At which share of Mg replaced by Zn does the lattice parameter a of MgO (rock salt) come to 4.3285 Å, within 0.0030 Å? We answer this with SevenNet-l3i5 calculations in SevenNet. Runs are available at 0, 25, 50, 75 and 100 % and at no other setting.

A first calculation at 75 % gives 4.3210 Å. This is too low, and one run does not show which way to go, so we try 25 % next. It gives 4.2786 Å. Since the result moves away from the target, we turn to the other side and run at 100 %, which gives 4.3380 Å. Settings 75 % and 100 % are neighbours, and their results enclose the target of 4.3285 Å. Neither result lies within the tolerance, so the search stops without a match. The nearest result belongs to 75 % (4.3210 Å), and a straight line between the two reaches 4.3285 Å at roughly 86 %.